From a set of 10 crystals of space group P3m1, a crystal with a band gap of 1.334 eV, within 0.080 eV, is to be found by successive HSEsol calculations with VASP 6.6.1. All calculations were carried out on structures previously relaxed with PBE.

The following table gives the mean atomic mass of each candidate, which is known in advance.

\begin{tabular}{lr}
\hline
candidate & mean atomic mass (u) \\
\hline
B2SbAs & 54.6 \\
In2SbP & 95.6 \\
CdSiN2 & 42.1 \\
Sc2CS & 33.5 \\
ScAlGaN3 & 30.6 \\
Al2InP3 & 43.6 \\
ZnCdO2 & 52.4 \\
In2BSb2P & 85.8 \\
CdHgSeS & 106.0 \\
ZnSnAs2 & 83.5 \\
\hline
\end{tabular}

Among crystals of space group P3m1, a smaller band gap has mostly been found together with a higher mean atomic mass in earlier work. The selection is guided accordingly.

1. B2SbAs is calculated first and gives 1.187 eV.
2. The result lies below the target, and the next candidate is therefore ZnCdO2, whose mean atomic mass is lower at 52.4 u. A value of 1.327 eV is obtained.

The target of 1.334 eV is thus met by this crystal, and no further candidates were examined.